We want a crystal among 11 crystals of space group Imm2 whose bulk modulus is 31 GPa to within 6 GPa. Each candidate is calculated separately with MACE-MPA-0 in MACE. From earlier calculations, the candidates have the following mean nearest-neighbour distances:

| candidate | mean nearest-neighbour distance (Å) |
|---|---|
| Mg2Hg3Te5 | 2.843 |
| Si2Ge3Sn | 2.452 |
| Hf2Ti2NbN5 | 2.177 |
| AlGa2Sb3 | 2.682 |
| Co3PtRuSi10 | 2.334 |
| Ga3BiAsP | 2.496 |
| Ga8As2PN5 | 2.077 |
| Co3NiRh | 2.454 |
| AlGa2P3 | 2.380 |
| AlGa2As3 | 2.477 |
| Al3SbAs2 | 2.503 |

Among crystals of space group Imm2, a larger mean nearest-neighbour distance has mostly gone with a lower bulk modulus in earlier results, and the search uses this.

The first candidate is Ga8As2PN5, with a bulk modulus of 74 GPa.

Since the value exceeds the target, we pick Hf2Ti2NbN5, with a larger mean nearest-neighbour distance of 2.177 Å. Its result is 262 GPa.

Contrary to what its mean nearest-neighbour distance suggests, the value for Hf2Ti2NbN5 moved away from the target. Factors other than the mean nearest-neighbour distance matter, and the search goes on. To bring the value down, the next choice has a larger mean nearest-neighbour distance: Mg2Hg3Te5, with 2.843 Å, giving 35 GPa.

This crystal is the one that was looked for, so the search ends after three runs.